### The formation energy of crystals that contain lutetium and the search for a target value

Which of 14 crystals that contain lutetium has a formation energy of −1.823 eV/atom, within 0.100 eV/atom? To answer this, candidates are calculated one after another with PBE in CP2K 2026.2. Values of volume per atom from earlier calculations are collected for all candidates in the following table.

```
candidate	structure	volume per atom (Å³)
LuN	rock salt	13.5
Lu2Hf2O7	Fd-3m	12.7
LaLuSc2O6	Pm	13.7
LuScO3	R3m	13.4
La3LuS4	Pm-3m	24.3
LaLuAl2O6	R32	10.7
LaLuAl2O6	P-3m1	12.7
Lu3Ru2	P6_3/m	22.5
K2LuAgCl6	Fm-3m	30.0
Lu2Ru2SiGe	Pmn2_1	17.8
LuNbO4	I4_1/amd	14.4
LuAl3O6	R3	9.8
LuYSi2O7	C2	13.1
LuNbPb2O6	Fm-3m	14.6
```

Earlier results for crystals that contain lutetium show that those with a larger volume per atom mostly have a higher formation energy. This was used to guide the choice of the next candidate.

LuScO3 is calculated first, with a result of −3.493 eV/atom. Too low, so a crystal with a larger volume per atom is tried: Lu3Ru2, at 22.5 Å³, which gives −0.300 eV/atom. The last two results give a linear estimate of about 18.2 Å³ for the volume per atom. Among the candidates left, Lu2Ru2SiGe is closest with 17.8 Å³, and its result is −0.746 eV/atom. The result is above the target, so we choose a crystal with a smaller volume per atom, namely LuN (13.5 Å³). It gives −1.860 eV/atom. This crystal meets the target within the tolerance, which ended the search after four runs.